For PbSnS2 (Cm), the aim is to find the biaxial strain in the (010) plane at which the density comes to 6.26 g/cm³ within 0.02 g/cm³. Calculations with PET-MAD-S 1.6, carried out in UPET 0.3.1, settle the matter. It should be kept in mind that the available settings are restricted to -4.5, -3, -1.5 and 0 %, and no calculation can be performed between or beyond them.

Starting at -3 %, one obtains 6.48 g/cm³. It is known that stretching a crystal usually lowers its density. With the current value too high, this fixes the side on which the search must continue, and the run with -1.5 % returned 6.36 g/cm³. On a linear estimate based on the last two runs the target lies at roughly -0.2 %. Of the settings available, 0 % comes closest, and there the result is 6.25 g/cm³. With this value inside the tolerance, the search comes to an end.